In this section I try to find which of 15 films that contain germanium has an ionisation energy of 7.7 eV to within 0.1 eV, calculating the ionisation energy of one candidate after another with PBE+D3 in CP2K. These calculations start from crystal structures which had been relaxed with PBEsol beforehand.

The band gap of each candidate is already known from earlier calculations and is listed in the table below.

| candidate | crystal structure | film | band gap (eV) |
|---|---|---|---|
| Cd2Ge2As3P(110) | – | 8 Å, P at the surface | 0.701 |
| SiGe3Sn2(11-20) | P3m1 | 4.2 Å, H-capped | 1.827 |
| Cd2Ge2As3N(110) | – | 8 Å, N at the surface | 0.564 |
| Ge3N4(0001) | P6_3/m | 4.6 Å | 0.415 |
| Li2GeO3(100) | Cmc2_1 | 4.8 Å | 3.719 |
| MgGeAsP(11-20) | R3m | 4.0 Å | 1.311 |
| GeO2(100) | rutile | 8.9 Å | 2.143 |
| SiGe2Sn(010) | Fmm2 | 14.8 Å, H-capped | 0.341 |
| SiGeO4(010) | Cmmm | 15.3 Å | 2.277 |
| Ge3Sn(11-20) | R3m | 6.3 Å, H-capped | 1.059 |
| Cd2Ge2BiAs3(110) | – | 8 Å, Bi at the surface | 0.377 |
| Ge7C(010) | Cm | 3.8 Å | 0.663 |
| GeSnO4(010) | Cmmm | 13.1 Å | 0.972 |
| Si3GeSn2(11-20) | P3m1 | 8.3 Å, H-capped | 1.232 |
| Ge2SiN4(010) | P2_1/m | 7.6 Å | 1.027 |

Among films that contain germanium, previous results suggest that when the band gap is larger, the ionisation energy is mostly higher too, so this relation was used to select candidates. The search begins with Ge2SiN4(010), for which the calculation gives 5.9 eV. Since the result is too low, I chose a crystal with a larger band gap next, namely SiGeO4(010) (2.277 eV), and it gives 7.6 eV. This is close enough to the target of 7.7 eV, so this crystal is the one that was sought, found after two runs.